# Target effective electron mass in crystals of three elements

Which of 12 crystals of three elements has an effective electron mass of 0.539 mₑ, within 0.020 mₑ? The effective electron mass is calculated with SCAN in GPAW 26.7.0, one candidate at a time.

The table below lists the band gap of every candidate, taken from earlier calculations.

| candidate | band gap (eV) |
|---|---|
| AlAgO2 (P6_3/mmc) | 1.85 |
| KZnSb (P-6m2) | 0.54 |
| GeSiC2 (R3m) | 0.58 |
| TiCoBi (half-Heusler) | 1.07 |
| Na3TlF6 (Fm-3m) | 4.14 |
| HfSiO4 (Cmmm) | 2.47 |
| InBN2 (P3m1) | 1.16 |
| KPO3 (R3m) | 3.68 |
| Al3AsP2 (P3m1) | 1.67 |
| CuBSe2 (I-42d) | 1.70 |
| KZnP (P-6m2) | 1.18 |
| Cd3TeSe2 (I-4m2) | 0.82 |

Earlier results show a trend for crystals of three elements. Those whose band gap is larger mostly have a larger effective electron mass, and this guides the selection.

Candidate 1, GeSiC2, yields 0.303 mₑ. To bring the value up, InBN2 is chosen for its larger band gap of 1.16 eV. It yields 0.198 mₑ. The result for InBN2 moved away from the target, against the rule of thumb, so the band gap is not all that counts. The search continues. Since the value is below the target, the next candidate has a larger band gap: AlAgO2 at 1.85 eV, giving 0.512 mₑ. That is too low, so a crystal with a larger band gap comes next: HfSiO4, with a band gap of 2.47 eV. It gives 0.553 mₑ. Result: HfSiO4, with 0.553 mₑ, meets the target of 0.539 mₑ.